At what biaxial strain in the (100) plane does the density of Si2GeO6 (C222) reach 2.88 g/cm³, within 0.01 g/cm³? We answer this with PBEsol calculations in GPAW. Calculations can only be run at the following settings: -3, -1.5, 0, +1.5 and +3 %.

A first calculation at 0 % yields 2.79 g/cm³. At this stage the value is too low. Given that stretching a crystal usually lowers its density, the next setting is −3 %, at 2.88 g/cm³. That meets the tolerance, and the search finishes after two runs.